The task is to find the pressure at which MgZn2O3 (P-3m1) has a minimum optical phonon frequency of 119.4 cm⁻¹, within 1.0 cm⁻¹, using PBE in VASP 6.6.1. Calculations are available only at 0, 3, 6, 9 and 12 GPa.

The search starts at 0 GPa, which gives 108.7 cm⁻¹. Too low at the end of the range: the first run leaves only one side to search. Running 3 GPa next gives 115.5 cm⁻¹. A linear estimate from the last two runs puts the target near 4.7 GPa. The closest available setting is 6 GPa, which gives 122.0 cm⁻¹. No setting meets the target of 119.4 cm⁻¹. It lies between the results for 3 GPa and 6 GPa, and the closer of these is 6 GPa with 122.0 cm⁻¹. Linear interpolation places the target near 4.8 GPa.